Our goal is a crystal with an effective electron mass of 0.450 mₑ, allowing 0.050 mₑ either way. There are 11 crystals of space group Amm2 to choose from, and each calculation, done with r2SCAN in the unnamed code, covers one of them.

For each candidate, the minimum direct gap is known from earlier calculations and is shown in the table.

```json
[
  {"candidate": "SnPN3", "minimum direct gap (eV)": 2.0},
  {"candidate": "KLuTi2O6", "minimum direct gap (eV)": 3.2},
  {"candidate": "GePN3", "minimum direct gap (eV)": 1.6},
  {"candidate": "Ga4SiSnO10", "minimum direct gap (eV)": 3.4},
  {"candidate": "Sr2HfTiO6", "minimum direct gap (eV)": 3.4},
  {"candidate": "MgZn7O8", "minimum direct gap (eV)": 1.4},
  {"candidate": "Ba2TiPbO6", "minimum direct gap (eV)": 1.6},
  {"candidate": "SrTi2PbO6", "minimum direct gap (eV)": 3.0},
  {"candidate": "BaSrZr2O6", "minimum direct gap (eV)": 4.1},
  {"candidate": "CaHf2SnO6", "minimum direct gap (eV)": 3.7},
  {"candidate": "SiPN3", "minimum direct gap (eV)": 2.1}
]
```

Among crystals of space group Amm2, a larger minimum direct gap has mostly gone with a larger effective electron mass in earlier results, which tells us where to look.

Starting with SnPN3, we get 0.515 mₑ.

Since the result exceeds the target, the next candidate has a smaller minimum direct gap. This is GePN3 (1.6 eV), which gives 0.449 mₑ.

So this crystal is the one we were looking for.